There are 8 crystals that contain thallium to choose from. We look for one with a minimum direct gap of 0.5 eV, within 0.1 eV. The minimum direct gap is calculated with PBEsol in the unnamed plane-wave code, one candidate at a time. We start from known values. The table shows the formation energy of each candidate, taken from earlier calculations.

| candidate | formation energy (eV/atom) |
|---|---|
| Tl3AsSe3 (R3m) | −0.2620 |
| CsKTl2O2 (P-1) | −0.9728 |
| NbTlO4 (P2/c) | −1.8973 |
| Na2TlAgO2 (I4mm) | −0.8124 |
| LuTlTe2 (I4/mcm) | −0.7462 |
| Y2TlCuS4 (Cmcm) | −1.5068 |
| InTlS2 (I4/mcm) | −0.5241 |
| Tl2ICl (Amm2) | −0.8230 |

We know something about crystals that contain thallium from earlier results. When their formation energy rises, their minimum direct gap mostly falls. So a candidate with a higher formation energy likely has a smaller minimum direct gap.

The first calculation is for Tl2ICl. It gives 1.6 eV.

The result is above the target. The next candidate should have a higher formation energy. We take Tl3AsSe3, whose formation energy is −0.2620 eV/atom. It gives 0.3 eV.

Draw a straight line through the last two points. It meets the target at a formation energy of about −0.3483 eV/atom. We take InTlS2, with −0.5241 eV/atom, which gives 0.7 eV.

The search ends here without a match. Based on the results so far and the rule that guided the search, the wanted crystal should have a formation energy between −0.5241 eV/atom and −0.2620 eV/atom. None of the untried candidates has a formation energy in that range. The closest result was that of InTlS2, with 0.7 eV. The search took three runs in total.